For PdPtGe2 (Pmc2_1), the share of Ge replaced by Si is varied until the shear modulus is within 1 GPa of 54 GPa. The runs use MACE-MPA-0 in MACE. Only the following settings can be computed: 25, 50, 75 and 100 %.

At 25 %, the first calculation gives 46 GPa. Starting from an extreme setting gave a value that is too low. That leaves settings on one side only, and the next run, with 50 %, gives 50 GPa. A straight line through the last two runs reaches the target at about 75 %. The nearest available setting is 75 %, which gives 57 GPa. The search ends without a setting inside the tolerance. Of the two neighbours 50 % and 75 %, which bracket 54 GPa, the closer result comes from 75 %, with 57 GPa. Interpolating linearly between them gives about 64 %.